### Locating a crystal of a given band gap among crystals of space group P-3m1 that contain oxygen

The target is a band gap of 4.1 eV, within 0.2 eV, among 14 crystals of space group P-3m1 that contain oxygen. We evaluate the candidates singly with HSE06 in the unnamed code.

Earlier calculations give the volume per atom of each candidate, as the table lists.

```
candidate     volume per atom (Å³)
Y2O3                         13.45
Ba3Zr2HfO9                   14.67
Ti3SbO2                      12.64
SrPbO2                       17.19
BaSr2Fe3O9                   11.60
Ba2SrCaNb2O9                 15.24
BaSrCa2Nb2O9                 15.63
Ba3HfTi2O9                   13.20
AlGaAg2O4                    11.53
La2O3                        16.33
Ba2SrFe3O9                   11.92
SrCaO2                       15.29
Ti3AsO2                      11.73
Ti3NO2                        9.53
```

The search draws on earlier results for crystals of space group P-3m1 that contain oxygen, in which the band gap is mostly larger where the volume per atom is larger.

Our first calculation, on Ti3NO2, returns 0.0 eV. Too low. The next candidate, Y2O3, has a larger volume per atom (13.45 Å³) and yields 5.7 eV. A linear estimate from the last two results suggests a volume per atom of about 12.35 Å³. Among those left, Ti3SbO2 is closest with 12.64 Å³. Its result is 0.0 eV. From a linear estimate, the target lies at a volume per atom of about 13.22 Å³. Among the candidates left, Ba3HfTi2O9 is closest with 13.20 Å³, giving 3.7 eV. After four runs, the search ends without a match. The results so far and the search rule place the volume per atom of the wanted crystal between 13.20 Å³ and 13.45 Å³, yet none of the untried candidates falls in that range. The closest result belongs to Ba3HfTi2O9, at 3.7 eV.